Question: which of 15 crystals that contain oxygen has a mean nearest-neighbour distance of 2.173 Å, within 0.020 Å? We calculate the mean nearest-neighbour distance with MACE-MPA-0 in MACE 0.3.16, one candidate at a time. The mean atomic mass of every candidate is already known:

```
candidate	structure	mean atomic mass (u)
CaZn2CdO4	P3m1	43.41
ZrSiSn2O8	C2/m	40.39
Si2SnCO8	Pmmm	26.24
LaTaSi2O8	I-4m2	42.00
Zr3SiO8	Cmmm	35.81
CaPb2TeO6	Fm-3m	67.81
Hf2Sn3O10	Cmmm	58.21
K2MgSnO4	F-43m	35.65
Ba3GaO	Pm-3m	99.54
LaTaN2O	Fmmm	72.77
CaZrAl2O6	P4/mmm	28.13
MgCdSn2O6	Pmn2_1	47.01
Ba2Ca2ZnPd3O8	P4/mmm	54.22
HfTiPb2O6	P4mm	73.68
TiSi2O6	C2	22.23
```

Among crystals that contain oxygen, a higher mean atomic mass has mostly gone with a larger mean nearest-neighbour distance in earlier results, so the search uses that.

We start with Hf2Sn3O10, which gives 2.090 Å. Below target. Next is LaTaN2O, with a higher mean atomic mass of 72.77 u. Result: 2.154 Å. That matches the target of 2.173 Å, so this crystal is the one, found after two runs.